At which thickness of a film with (110) faces does the mean nearest-neighbour distance of Ti (fcc) reach 2.75 Å, within 0.01 Å? Calculations with PBEsol in the unnamed code should answer this. Only a fixed set of settings can be run here: 5.7, 8.6, 11.5 and 14.3 Å.

We start at 14.3 Å and get 2.79 Å. Too high on the first run, at the edge of the range. Only one direction is left to search. With 11.5 Å, the result is 2.78 Å. The direction is right but the step was too short. Going further, to 8.6 Å, gives 2.75 Å. Good enough. The search is finished.